Finding the strain along [010] under uniaxial stress at which Ti8CN3 (P2/m) has the wanted density

We want to find the strain along [010] under uniaxial stress at which the density of Ti8CN3 (P2/m) comes to 4.75 g/cm³, to within 0.01 g/cm³, using r2SCAN calculations in VASP. Only the settings 0, +1.5, +3 and +4.5 % are available for runs.

Our first calculation was done at 0 %. It gives 4.83 g/cm³. Our current value was too high. Physics helps here: stretching a crystal usually lowers its density. That fixes the side of the next setting, +3 %, and the run there gave 4.75 g/cm³. This lies close enough to the target value of 4.75 g/cm³, so no further runs are needed.